## Finding the biaxial strain in the (100) plane at which SiSnC2 (P-4m2) reaches a target in-plane stress

Calculations with LDA in GPAW are used to determine the biaxial strain in the (100) plane at which the in-plane stress of SiSnC2 (P-4m2) equals −4.4 GPa, within a tolerance of 0.4 GPa. Only the settings -1, -0.5, +0.5 and +1 % can be used in the calculations.

The run at +0.5 % serves as a starting point and gives 2.2 GPa. Because the current value is too high and more stretching needs more tensile stress, the setting is moved accordingly. The run at −1 % gives −4.4 GPa. This result lies within the tolerance of the target, and the search ends here.